Selection by band gap within a set of crystals of space group Cm

The goal is to find, among 13 crystals of space group Cm, a crystal with a band gap of 3.41 eV. A deviation of 0.10 eV is accepted. The band gap of each candidate is computed separately with HSE06 in VASP. All calculations start from structures that PBEsol had already relaxed. The following table gives the mean atomic mass of all candidates. These values were available before the search.

| candidate | mean atomic mass (u) |
|---|---|
| Zn3Al3As2PS3 | 46.2 |
| Si4Ge5Sn | 59.4 |
| GeSnBi2Te5 | 138.6 |
| Mg2MoSiO7 | 25.9 |
| MgZnO2 | 30.4 |
| Al2In3Sb5 | 100.7 |
| LaScTaNbO8 | 48.8 |
| ZrTi2Pb3O9 | 63.5 |
| AlGa2AsP2 | 50.5 |
| Al3In3Sb4As2 | 88.5 |
| Hf4TeSe7 | 116.2 |
| Sc2Ge2Te3Se2 | 86.2 |
| Hg4SeS3 | 122.2 |

Earlier results indicate a rule for crystals of space group Cm. Those with a higher mean atomic mass mostly show a smaller band gap. The search relies on this rule.

The first candidate is Al3In3Sb4As2. Its band gap comes out as 0.75 eV.

The value is below the target. The next candidate needs a lower mean atomic mass. Mg2MoSiO7 has 25.9 u and gives 3.97 eV.

A straight line through the last two results puts the target at a mean atomic mass of about 36.8 u. Of the crystals left, MgZnO2 comes nearest with 30.4 u, and it gives 3.66 eV.

The target is lower than this result. A candidate with a higher mean atomic mass is therefore chosen. LaScTaNbO8, at 48.8 u, gives 4.56 eV.

The result for LaScTaNbO8 runs against the rule. Clearly mean atomic mass is not the only factor. To bring the value down, the search moves to a higher mean atomic mass and takes ZrTi2Pb3O9 (63.5 u), which gives 3.39 eV.

This matches the target of 3.41 eV within the tolerance. It is the crystal that was sought.